At which strain along [001] under uniaxial stress does the minimum direct gap of SiO2 (C222_1) reach 7.317 eV, within 0.004 eV? We answer this with HSE06@PBE calculations in GPAW 26.7.0. All structures had first been relaxed with a separate method, PBE. Only the settings -2, 0, +1 and +2 % are available for runs.

At 0 %, the first result is 7.364 eV. We are too high, and a single run says nothing about the direction. So we also run at +2 %, which gives 7.318 eV. This meets the target within the tolerance, and the search ends.